Question: which of the 11 crystals that contain phosphorus has a Young's modulus of 56.0 GPa, within 8.0 GPa? The Young's modulus is calculated with PET-OMAD-S in UPET, one candidate at a time.

Mean nearest-neighbour distance of the candidates, from earlier calculations:

```
candidate       structure  mean nearest-neighbour distance (Å)
Ta2Nb3P5             Amm2                               2.5211
GaInP2              P-4m2                               2.4172
Al3Ga3Sb5P             Cm                               2.5549
MoP                I4_1md                               2.4385
Al3GaP4             P-43m                               2.3639
Ga4SbAsP2              Pm                               2.4083
MoP2                 C2/m                               2.3804
In3SbAsP             P3m1                               2.6251
Ca6BiPCl6          P4/mmm                               2.8253
Al5In3Sb2As2P4         Cm                               2.4554
GaB3P4              P-43m                               2.0401
```

Earlier results for crystals that contain phosphorus show that those with a larger mean nearest-neighbour distance mostly have a lower Young's modulus. This guides the choice among the candidates. Run 1, MoP: 237.4 GPa. Too high. Next candidate, larger in mean nearest-neighbour distance: Ca6BiPCl6 (2.8253 Å), with 59.7 GPa. This crystal is the one sought, and the search ends.